The aim was a minimum direct gap of 1.539 eV for CdZnS2 (P-4m2), within 0.010 eV, by adjusting the pressure. All runs were PBE calculations in Elk. The crystal structures themselves come from an earlier relaxation with PBEsol. The calculations can only be run at 0, 1.5, 3 and 4.5 GPa.

Starting at 0 GPa, I obtained 1.502 eV. The opening run took the setting at one limit of the range and fell short. Every remaining candidate therefore lay on one side, and 3 GPa came next, giving 1.614 eV. A straight line through the last two runs reaches the target at about 1.0 GPa. The nearest available setting is 1.5 GPa, which gave 1.561 eV. So the search ends without a match. The target, 1.539 eV, falls between the results for the neighbouring settings 0 GPa and 1.5 GPa, and neither is within the tolerance. The closest result is 1.561 eV, for 1.5 GPa. On a straight line between the two, the target would be met at about 0.9 GPa.